The task is to find, among 9 crystals of three elements, one whose maximum zone-centre phonon frequency without LO shift equals 213.70 cm⁻¹ within 20.00 cm⁻¹. Each candidate is calculated in turn with the unnamed plane-wave code at the HSE06 level. In the following table, the bulk modulus known from earlier calculations is shown for each candidate.

```
candidate         bulk modulus (GPa)
Pd3RuSi8 (Pm-3m)              157.51
Nb2CoSi2 (Immm)               229.95
Ti3AsO2 (P-3m1)               194.96
NiPt2Sn (P4/mmm)              211.61
V3MoN4 (P-6m2)                386.31
Ta6As5P (P-62m)               196.16
SrAuGe3 (I4mm)                 71.85
HfTiO4 (I4_1md)               228.60
AlGa2Co2 (P-3m1)              157.15
```

The choice is guided by earlier results for crystals of three elements, in which the maximum zone-centre phonon frequency without LO shift is mostly higher where the bulk modulus is higher.

1. Starting with Ti3AsO2, the result is 440.45 cm⁻¹.
2. Too high a value calls for a lower bulk modulus, and SrAuGe3, with 71.85 GPa, is calculated next, yielding 221.68 cm⁻¹.

The target is reached with SrAuGe3, for which 221.68 cm⁻¹ is obtained, after two runs in total.